Biaxial strain in the (100) plane as a control on the mean nearest-neighbour distance of SiGeSn (Cm)

The question here concerns SiGeSn (Cm): for what biaxial strain in the (100) plane is its mean nearest-neighbour distance equal to 2.4785 Å, within 0.0010 Å? I address it with r2SCAN, as implemented in the unnamed plane-wave code. The available data are limited to the settings -0.8, 0, +0.8 and +1.6 %.

At 0 %, the starting point, the result is 2.4704 Å. The value so far is too low. Since stretching a crystal usually moves its atoms apart, I move to +0.8 %, which gives 2.4785 Å. The search ends at +0.8 % with 2.4785 Å, within tolerance of the target, after two runs.